**Determination of the biaxial strain in the (001) plane required for a target volume per atom in Ta3CN2 (Amm2)**

For Ta3CN2 (Amm2), the biaxial strain in the (001) plane required to bring the volume per atom to 11.46 Å³, within 0.01 Å³, was established by a series of MACE-MPA-0 calculations with MACE. Runs can be performed only at the settings -1.5, -1, -0.5 and 0 %, and no intermediate values are accessible.

A value of 11.51 Å³ resulted from the initial run at 0 %.

The value obtained so far was too high. Since stretching a crystal usually gives it more volume, the search moved to -1 %, which gave 11.46 Å³.

This result agrees with the target within the tolerance, so that no further runs were required.